The task is to locate the thickness of a film with (10-10) faces at which K2GeF6 (P-3m1) reaches a band gap of 8.335 eV, with a tolerance of 0.010 eV. Calculations were done with HSE06@PBE in GPAW. Prior to the calculations, each structure was relaxed with PBEsol. Runs are available only at 4.9, 9.7, 14.6 and 19.5 Å.

Run 1 was made at 14.6 Å and gave 8.315 eV.
The result falls short of the target, and a single run cannot tell which way to move. At 19.5 Å, the second run gives 8.342 eV.
That is within tolerance of the target, so the search stops here.